The pressure is sought at which the elastic constant C11 of CdS (zinc blende) reaches 88.97 GPa, within 2.00 GPa. This is answered by calculations with PBEsol in Quantum ESPRESSO. Runs are possible only at 0, 2, 4 and 8 GPa.

A first run at 0 GPa gives 73.12 GPa. Too low a value was returned by the first run. That run had been made at an extreme setting. For this reason the remaining candidates all lie on one side, and 2 GPa is taken next. The result is 82.58 GPa. By a linear estimate, about 3.4 GPa is needed. This is rounded to 4 GPa. There, 89.76 GPa is obtained. This is within the tolerance, and the search ends.